The target is a lattice parameter a of 6.52 Å for ZrHfCl8 (P2), with a tolerance of 0.01 Å. The share of Cl replaced by Br is varied, and each setting is calculated with optB88-vdW in CP2K. Only the values 0, 37.5, 50, 87.5 and 100 % can be sampled in the calculations.

At 37.5 %, the first run gives 6.31 Å.

This is too low. One run does not show which way to go, so a second run is made at 50 %. It gives 6.34 Å.

The value moved toward the target but did not reach it. The next run goes further, to 87.5 %. It gives 6.47 Å.

Not far enough yet. Continuing in the same direction, the run at 100 % gives 6.54 Å.

None of the available settings fits. The target of 6.52 Å lies between the results of the neighbouring settings 87.5 % and 100 %. Neither is close enough. The best is 100 %, which gives 6.54 Å. By a straight line, the target would be reached at about 96 %.